### Determination of the share of O replaced by N at which In2Si2O7 (C2/m) attains a prescribed lattice parameter b

The aim is to find the share of O replaced by N that brings the lattice parameter b of In2Si2O7 (C2/m) to 8.567 Å, within 0.002 Å. This is done by a sequence of calculations with LDA in Quantum ESPRESSO. The settings open to calculation are restricted to 0, 4.76, 7.14 and 14.29 %.

The search is begun at 14.29 %, where 8.612 Å is obtained. A value that is too high was obtained in the first run, which used the end point of the range of settings. The remaining settings all lie on one side of it, and 7.14 % is taken next. It gives 8.567 Å. With 8.567 Å at 7.14 %, the target is met, and no further runs are needed.